### Which of the crystals of space group I-4m2 has the wanted shear modulus

Which crystal, of 11 crystals of space group I-4m2, reaches a shear modulus of 83.77 GPa, within 6.00 GPa? Candidates are calculated singly with PBEsol in the unnamed code. Below is the formation energy for each candidate, as found in earlier calculations.

\begin{tabular}{lr}
\hline
candidate & formation energy (eV/atom) \\
\hline
Al2CuAsSe2 & -0.53 \\
Ta2Mo2CN & -0.51 \\
NbGaO4 & -2.33 \\
Zr2HfNbN4 & -1.73 \\
LiIn2BiSe2 & -0.48 \\
SiC & 0.39 \\
CaCoNiSn2 & -0.29 \\
In2AgBiSe2 & -0.17 \\
GaIn2Bi3 & 0.06 \\
Mg2Zn2CdS5 & -1.02 \\
TiGa2Ag & -0.21 \\
\hline
\end{tabular}

Earlier results for crystals of space group I-4m2 suggest that a higher formation energy usually comes with a lower shear modulus. The search uses this.

CaCoNiSn2 comes first. Its shear modulus is 21.07 GPa. Below the target. Zr2HfNbN4 has a lower formation energy, -1.73 eV/atom, and gives 162.25 GPa. A linear estimate from the last two results gives a formation energy of about -0.93 eV/atom. The closest remaining candidate is Mg2Zn2CdS5, with -1.02 eV/atom. It gives 22.87 GPa. The search for 83.77 GPa ends without a match. Results so far and the search rule point to a formation energy between -1.73 eV/atom and -1.02 eV/atom. None of the remaining candidates lies there. Of all three runs, the one for Mg2Zn2CdS5 came closest, at 22.87 GPa.